**The density of states near the Fermi level of WMo2Si6 (Immm) as a function of the thickness of a film with (001) faces**

To determine the thickness of a film with (001) faces at which WMo2Si6 (Immm) attains a density of states near the Fermi level of 0.320 states/eV per atom, within 0.020 states/eV per atom, a series of PBEsol calculations was carried out in Quantum ESPRESSO. Only the settings 4.8, 9.6, 14.4 and 19.2 Å can be examined, as the runs are restricted to these values.

A first run at 9.6 Å produces 0.494 states/eV per atom. Since the value exceeds the target and one run gives no indication of direction, the next calculation is placed at 14.4 Å, yielding 0.428 states/eV per atom. The last step went in the right direction but not far enough, so the next calculation is made further on, at 19.2 Å. It gives 0.333 states/eV per atom. This is close enough to the target of 0.320 states/eV per atom, and the search ended after three runs.